This section describes a search: at which strain along [001] under uniaxial stress does the density of states near the Fermi level of CdO (rock salt) come to 0.15 states/eV per atom, within 0.01 states/eV per atom? The calculations were done with optB88-vdW, using VASP 6.6.1. Only the settings -4.5, -3, -1.5 and 0 % can be computed, and the search is restricted to these values.

At 0 %, the first calculation gives 0.26 states/eV per atom. Because the first run already sat at the end of the range and came out too high, every remaining setting lies on one side of it. We therefore continued with -3 % and obtained 0.18 states/eV per atom. From the last two runs, a linear estimate gives about -4.1 %. At -4.5 %, the nearest available setting, the result is 0.15 states/eV per atom. That is close enough to the target of 0.15 states/eV per atom, and the search stops after three runs.

For reference, every run is collected in the following table in the order it was carried out.

<table>
<tr><th>strain (%)</th><th>DOS within 0.2 eV of the Fermi level (states/eV per atom)</th></tr>
<tr><td>0</td><td>0.26</td></tr>
<tr><td>-3</td><td>0.18</td></tr>
<tr><td>-4.5</td><td>0.15</td></tr>
</table>